## Finding a target Debye temperature among crystals of three elements

In this exercise I search 12 crystals of three elements for a Debye temperature of 364 K, within 20 K, calculating one candidate at a time with PBE in the unnamed code.

The table below lists the volume per atom of each candidate, taken from earlier calculations.

```
candidate         volume per atom (Å³)
NbMoN2 (P-3m1)                    10.5
LiBiTe2 (R-3m)                    30.0
LuGaO3 (R3c)                      11.7
Ge2SeS (R-3m)                     21.4
ZrMnF6 (Fm-3m)                    17.9
Sc3Ga2N5 (Immm)                   10.8
Hg3TeS2 (P3m1)                    30.0
Hf3Ge3N8 (P-6)                    15.0
W2TeO9 (Cmmm)                     15.1
SiGe2Sn (Cm)                      25.8
Ga3BiAs2 (I-4m2)                  26.7
YAlIn2 (P4/mmm)                   23.3
```

Among crystals of three elements, earlier results show that a larger volume per atom mostly comes with a lower Debye temperature. So I use the volume per atom to decide which candidate to try. For SiGe2Sn, the first candidate, I get a Debye temperature of 323 K. Too low. The next candidate should have a smaller volume per atom, so I pick YAlIn2 (23.3 Å³), which gives 262 K. This does not follow the rule of thumb: the result for YAlIn2 is further from the target. So volume per atom is not everything, and the search goes on. Since the value is too low, I move to Ge2SeS, whose volume per atom is smaller at 21.4 Å³. The result is 360 K. That fits 364 K within the tolerance, and the search ends after three runs.